Strain along [010] under uniaxial stress and the density of TaMo6 (Fmmm): locating a target value

Find the strain along [010] under uniaxial stress for which the density of TaMo6 (Fmmm) equals 11.196 g/cm³, within 0.007 g/cm³. The calculations use EAM and run in LAMMPS 22 Jul 2025. Calculations are available only at 0, +1, +2 and +3 %.

First, a run at 0 %. This gives 11.287 g/cm³.

The value so far is too high. We know that stretching a crystal usually lowers its density. So the next setting is +1 %, on the side this points to. It gives 11.242 g/cm³.

Draw a straight line through the last two results. It meets the target near +2.0 %. We run at +2 %, the closest setting. The result is 11.196 g/cm³.

The result lies within the tolerance. We are done after three runs.